### Step by step: reaching a chosen minimum optical phonon frequency in Al2Os (I4/mmm) by changing the biaxial strain in the (001) plane

We want to find the biaxial strain in the (001) plane at which Al2Os (I4/mmm) has a minimum optical phonon frequency of 262.23 cm⁻¹, allowing 0.90 cm⁻¹ either way. Each run is a calculation with r2SCAN in the unnamed code. Runs are available at -1.6, -0.8, 0, +0.8 and +1.6 % and at no other settings.

A first calculation at 0 % yields 256.60 cm⁻¹. We are below the target, so we need a second point to see the trend. At -1.6 % we get 264.31 cm⁻¹.

Drawing a straight line through the last two results, we expect the target near -1.17 %. We run at -0.8 %, the closest setting we can use, and get 261.99 cm⁻¹. That is within the tolerance, and no further runs are needed.